Using Tersoff in LAMMPS, the biaxial strain in the (111) plane is varied until the minimum optical phonon frequency of SiC (zinc blende) lies within 1 cm⁻¹ of 997 cm⁻¹. Runs are possible at -1, -0.5, +0.5 and +1 % only, so the answer has to be one of these settings.

The first run, at +1 %, gives 961 cm⁻¹. A value below the target came from the very first run, which used an extreme setting. Only the settings on the opposite side are left, and -0.5 % is tried next, giving 994 cm⁻¹. The direction was right, the distance not. At -1 %, further on, the result is 997 cm⁻¹. That result lies close enough to 997 cm⁻¹, so no further run is needed.